### Selecting from crystals of space group P3m1 by minimum direct gap

Using VASP 6.6.1 with PBE, the workflow calculates the minimum direct gap of 12 crystals of space group P3m1 one by one until it finds a value of 0.5 eV, within 0.1 eV. The following table gives the volume per atom of the candidates, taken from calculations made earlier.

| candidate | volume per atom (Å³) |
|---|---|
| YAlO3 | 12.6 |
| NaLiS2 | 19.9 |
| Y3Al2BN6 | 13.8 |
| Na2LiBr2Cl | 23.8 |
| AgAsSe2 | 27.8 |
| Sc5Al3N8 | 13.0 |
| AlAgS2 | 18.7 |
| Al5GaN6 | 10.8 |
| BaLiLaHf3O9 | 14.3 |
| HgPbSe2 | 35.5 |
| ZnSn2S3 | 29.9 |
| Zn3HgSe4 | 25.3 |

For crystals of space group P3m1, a larger volume per atom has mostly been found together with a smaller minimum direct gap in earlier results. The search uses this to decide which candidate to calculate next. The search starts with NaLiS2, and the calculation gives 1.1 eV. With the last result too high, Na2LiBr2Cl is chosen next for its larger volume per atom of 23.8 Å³. Its calculation gives 4.3 eV. Against the rule of thumb, the result for Na2LiBr2Cl lies further from the target than before, so the volume per atom does not account for everything. The search proceeds. With the last result too high, HgPbSe2 is chosen next for its larger volume per atom of 35.5 Å³. Its calculation gives 0.5 eV. With this value the crystal meets the requirement, and no further candidates need to be calculated.